### The share of Ga replaced by Tl required for a chosen volume per atom in AlGa (R-3m)

At which share of Ga replaced by Tl does the volume per atom of AlGa (R-3m) come to 16.6 Å³, to within 0.3 Å³? We answer this question with PBEsol calculations in VASP. The admissible settings for a run are 0, 25, 50, 75 and 100 %. No other values can be treated.

The first run, at 75 %, gives 21.6 Å³. This value is too high. One run alone cannot show which way to go, so we next calculate at 50 %, with the result 20.0 Å³. The last step went in the right direction but not far enough, so we go further, to 0 %. This gives 16.7 Å³. The result therefore meets the target within the tolerance. In total, three runs were needed.